Determination of the pressure at which CaGa5 (F-43m) attains a given mean nearest-neighbour distance

The mean nearest-neighbour distance of CaGa5 (F-43m) is to be brought to 2.897 Å, with a tolerance of 0.002 Å, by varying the pressure. All values are obtained from PET-MAD-S 1.6 calculations in UPET. Only a limited set of settings is available for the calculations, namely 0, 0.5, 1 and 2 GPa.

A starting value of 2.911 Å is obtained at 0 GPa. It is known that pressure usually brings the atoms closer together. With the current value too high, the setting is therefore moved to 1 GPa, and 2.891 Å is obtained. From a linear estimate based on the last two results, the target should be reached near 0.70 GPa. The run is therefore made at 0.5 GPa, the closest setting available, and 2.901 Å is obtained. Between 0.5 GPa and 1 GPa, which are neighbours among the available settings, the result passes through 2.897 Å. Neither value is within the tolerance, however. The setting 0.5 GPa comes closest, giving 2.901 Å. If a straight line is drawn between the two results, the target is met at about 0.70 GPa.